Searching crystals that contain gallium for a target volume per atom

The question is which of 14 crystals that contain gallium has a volume per atom of 22.7 Å³, to within 0.8 Å³. We answer it with PBE calculations in VASP, one candidate at a time. We list the known mean atomic mass of all candidates below.

```
candidate,mean atomic mass (u)
AlGa2Bi3 (P6_3mc),132.23
Al2GaIn2N5 (R3m),42.34
Ga5SbAs4 (R3m),77.01
GaIn2Sb3 (Cc),110.77
AlGaIn2Sb4 (P-4m2),101.67
Mn5Ga3Pb2 (Cmcm),89.83
Zn5Ga (R32),66.10
AlGa2AsN4 (P-42m),37.17
AlGa2InSb4 (P1),96.04
Ga4As3P (Pmm2),66.83
GaO (zinc blende),42.86
Al2Ga3N5 (I-4m2),33.32
AlGa5Sb3P3 (P3m1),69.48
YScGaN3 (C2/m),40.93
```

For crystals that contain gallium, earlier results link a higher mean atomic mass to a larger volume per atom in most cases, which directs the search. Starting with Al2GaIn2N5, we find a volume per atom of 13.0 Å³. To bring the value up, we select Ga5SbAs4, whose mean atomic mass of 77.01 u is higher, and obtain 25.0 Å³. The last two results place the target at a mean atomic mass of about 70.36 u on a straight line. Nearest among the remaining crystals is AlGa5Sb3P3 (69.48 u), which gave 25.2 Å³. The calculation for AlGa5Sb3P3 runs against the rule of thumb and moves away from the target, so factors besides mean atomic mass play a role. We continue. Being above the target, this points to a crystal with a lower mean atomic mass, and Ga4As3P, at 66.83 u, yields 23.0 Å³. This crystal therefore matches the target of 22.7 Å³, and the search stops after four runs.